### Screening crystals that contain tin for a target exciton binding energy

Among 9 crystals that contain tin, the one with an exciton binding energy of 1.182 eV, within 0.040 eV, was sought by calculating one candidate after another with HSE06+BSE in VASP. The crystal structures used here had been relaxed beforehand with HSE06. The table below lists the refractive index at 589 nm with excitons of each candidate, as known from earlier calculations.

| candidate | structure | refractive index at 589 nm, with excitons |
|---|---|---|
| TiSnO4 | I-4m2 | 2.3 |
| SnO2 | P6_322 | 1.8 |
| TiZn2SnO6 | R3 | 2.2 |
| Si5SnN8 | Pm | 2.1 |
| SnSiO4 | P6_3 | 1.6 |
| Sc2Sn2O7 | C2/m | 2.0 |
| ZrSnO4 | I-4m2 | 2.0 |
| SnO2 | I-42d | 1.9 |
| SnSiO4 | I-4 | 1.6 |

For crystals that contain tin, previous results indicate that the exciton binding energy is mostly smaller when the refractive index at 589 nm with excitons is higher, and the search made use of this.

TiSnO4 is taken first, and its exciton binding energy comes to 0.784 eV. Being too low, the result leads to Si5SnN8, a candidate with a lower refractive index at 589 nm with excitons of 2.1. Its calculation gives 0.682 eV. With Si5SnN8, the value moves away from the target rather than toward it, so the refractive index at 589 nm with excitons cannot be the whole story. The search therefore continues. As the result falls short of the target, SnO2 (P6_322), with a lower refractive index at 589 nm with excitons of 1.8, is calculated next and gives 1.159 eV. That matches 1.182 eV within the tolerance, so this crystal is the one being looked for.